The question addressed was which of 10 crystals of space group Immm would have a volume per atom of 27.88 Å³ with a tolerance of 0.70 Å³. Calculations with PBE in VASP 6.6.1 were performed on one candidate at a time.

Values of the mean atomic mass, already known for every candidate, are given in the table below.

```json
[
  {"candidate": "ZrGe2O6", "mean atomic mass (u)": 36.9},
  {"candidate": "SrNi2P2", "mean atomic mass (u)": 53.4},
  {"candidate": "NiIr2Si6", "mean atomic mass (u)": 68.0},
  {"candidate": "FeW2B2", "mean atomic mass (u)": 89.0},
  {"candidate": "Y3Sb2As", "mean atomic mass (u)": 97.5},
  {"candidate": "La9Mn8Fe2As10", "mean atomic mass (u)": 88.0},
  {"candidate": "TiBe3", "mean atomic mass (u)": 18.7},
  {"candidate": "VW3Si8", "mean atomic mass (u)": 68.9},
  {"candidate": "HgPb2Te3", "mean atomic mass (u)": 166.3},
  {"candidate": "NbV2C3", "mean atomic mass (u)": 38.5}
]
```

The choice of candidates was guided by earlier results for crystals of space group Immm, in which the volume per atom was mostly larger where the mean atomic mass was higher.

1. Starting with ZrGe2O6, the calculation gave 10.37 Å³.
2. To raise the result, a candidate with a higher mean atomic mass was selected, namely Y3Sb2As (97.5 u). It gave 28.12 Å³.

This crystal satisfied the requirement of 27.88 Å³, and the search closed after two runs.